Out of 13 crystals of space group Im-3m that contain iridium, which one has a density of 9.6 g/cm³, within 0.2 g/cm³? We calculate density one candidate at a time with PBEsol in VASP. For guidance, this is the known mean atomic mass of each candidate:

```
candidate	mean atomic mass (u)
Al4Rh3Ir	76.11
Ir3Ge7	108.51
ScAl3Ir4	111.85
Ga4NiIr3	114.28
Y4Cu3Ir	92.31
Al4RhIr3	98.44
Al3GaIr4	114.94
Y4CuIr3	124.48
Mn3FeIr12	157.96
Ga4FeIr3	113.92
Ga4CoIr3	114.31
MnGa4Ir3	113.81
Ga4Co3Ir	80.99
```

Looking at earlier results for crystals of space group Im-3m that contain iridium, we see that a higher mean atomic mass usually comes with a higher density. That tells us where to look.

The first candidate is MnGa4Ir3, which gives 14.1 g/cm³.

The value being too high, the search turns to Ga4Co3Ir, which has a lower mean atomic mass (80.99 u). Its calculated value is 11.0 g/cm³.

Since the result is above the target, we pick Al4Rh3Ir with its lower mean atomic mass of 76.11 u. That gives 9.6 g/cm³.

That matches the target of 9.6 g/cm³ within the tolerance, so this crystal is the one we wanted.